At what strain along the line at right angles to a shortest lattice vector under uniaxial stress does the electron affinity of WMoS4 (single layer) come to 3.98 eV? A result within 0.01 eV is accepted, and each run is made with HSE06 in the unnamed code. Prior to these calculations, each crystal structure was relaxed with PBE. Calculations can be carried out at the following settings only: -1.5, -0.75, 0, +0.75 and +1.5 %.

A first run is made at 0 %, and a value of 4.07 eV is obtained. A value above the target is obtained, and a second point is needed to see the trend. At -0.75 %, the result is 4.03 eV. A straight-line estimate from the last two runs gives approximately -1.69 %. The nearest possible setting, -1.5 %, is taken, and a value of 3.98 eV results. This is within the tolerance, and the search is ended.